A minimum direct gap of 6.4 eV, within 0.2 eV, is the target for a search among 12 crystals of two elements. The calculations use r2SCAN in GPAW, one candidate after another. Before these calculations, the structures had been relaxed with r2SCAN+rVV10.

The mean atomic mass of each candidate is already known:

| candidate | structure | mean atomic mass (u) |
|---|---|---|
| MoF6 | Im-3m | 29.99 |
| SnO | Pmn2_1 | 67.35 |
| HS | P4_12_12 | 16.53 |
| MoBr6 | Im-3m | 82.20 |
| BN | zinc blende | 12.41 |
| SnS | Pnma | 75.38 |
| InF | rock salt | 66.91 |
| SnO | wurtzite | 67.35 |
| GeH4 | P2_12_12_1 | 15.33 |
| TlF | rock salt | 111.69 |
| CdI2 | CdI2 type | 122.07 |
| GeSe | Pnma | 75.80 |

Among crystals of two elements, a higher mean atomic mass has mostly gone with a smaller minimum direct gap in earlier results, and the search uses this as a guide.

For the first candidate, SnS, the minimum direct gap comes out as 1.3 eV. To raise the result, a crystal with a lower mean atomic mass is taken: GeH4 (15.33 u). Its result is 6.5 eV. The result lies within the tolerance, so this crystal is the one sought. The search took two runs.